This section finds, by PBEsol calculations in the unnamed code, the share of Ti replaced by Sn at which the lattice parameter b of Na2TiO3 (C2/c) comes within 0.020 Å of 9.425 Å. Calculations are available only at 0, 25, 50, 75 and 100 %.

At 0 %, the calculation yields 9.185 Å. The value from the first run, taken at the outermost setting, was too low. This left one side of the range open, and 50 % was tried next, with the result 9.431 Å. The run at 50 % gives 9.431 Å, which is within tolerance. The search is complete.